Electron affinity target across sheets that contain selenium

Search across 10 sheets that contain selenium. Target electron affinity: 5.06 eV ± 0.06 eV. Each candidate is run with PBEsol+D3(BJ) in GPAW. Before this step, each structure was relaxed with PBE+D3(BJ). For each candidate, band gap is already known from earlier calculations:

<table>
<tr><th>candidate</th><th>form</th><th>band gap (eV)</th></tr>
<tr><td>GaSe</td><td>single layer</td><td>2.009</td></tr>
<tr><td>GeSn2Se6</td><td>2 layers</td><td>0.182</td></tr>
<tr><td>Sb4Se3S3</td><td>single layer</td><td>0.530</td></tr>
<tr><td>Bi2Sb4Te3Se6</td><td>single layer</td><td>0.838</td></tr>
<tr><td>SnSeS</td><td>single layer</td><td>0.912</td></tr>
<tr><td>GaInSe2</td><td>4 layers</td><td>0.597</td></tr>
<tr><td>Sb2Se3</td><td>2 layers</td><td>0.223</td></tr>
<tr><td>InSe</td><td>turned 180°, Se over Se</td><td>1.158</td></tr>
<tr><td>Bi2TeSe2</td><td>2 layers</td><td>0.695</td></tr>
<tr><td>GeAsSe</td><td>single layer</td><td>1.915</td></tr>
</table>

For sheets that contain selenium, a larger band gap has mostly gone with a smaller electron affinity in earlier results. That trend steers the selection.

Starting with Bi2TeSe2, the electron affinity comes out as 4.65 eV. The result is below target, so Sb2Se3, with a smaller band gap of 0.223 eV, is next. It gives 5.01 eV. That matches the target of 5.06 eV, so this crystal is the answer. Search closed after two runs.